The aim was to find which of 14 crystals of three elements had an effective electron mass of 0.242 mₑ, within 0.020 mₑ. The effective electron mass was calculated with LDA in SIESTA for one candidate at a time. Earlier calculations had already provided the minimum direct gap for each candidate, as shown below.

| candidate | minimum direct gap (eV) |
|---|---|
| Cd6SeS5 (P3m1) | 0.79 |
| Si3CO8 (C2/m) | 3.10 |
| BaZrO3 (cubic perovskite) | 3.29 |
| Al4GaN5 (R3m) | 3.60 |
| Ga3P3H2 (R3m) | 1.39 |
| YGa5N6 (P-3m1) | 0.70 |
| Cd2TeSe (P-4m2) | 0.47 |
| NaTaN2 (R-3m) | 1.85 |
| B2PN (P-6m2) | 0.44 |
| Ga2AsP (Cm) | 1.16 |
| LiTlI2 (P4/mmm) | 1.73 |
| In3AsP2 (Imm2) | 0.35 |
| Mg5HgO6 (P-6m2) | 0.39 |
| Sb2CO5 (Imm2) | 1.07 |

For crystals of three elements, previous results indicated that the minimum direct gap and the effective electron mass mostly rose together, those with a larger minimum direct gap having a larger effective electron mass. This informed the selection. The first candidate was Sb2CO5, whose effective electron mass came out as 0.536 mₑ. As the value exceeded the target, the next candidate was In3AsP2, whose minimum direct gap was smaller at 0.35 eV. The result was 0.028 mₑ. A straight line through the last two results put the target at a minimum direct gap of about 0.65 eV. Of the candidates left, YGa5N6 came nearest, at 0.70 eV, and it gave 0.238 mₑ. The value agreed with the target of 0.242 mₑ, so this crystal was taken as the one sought.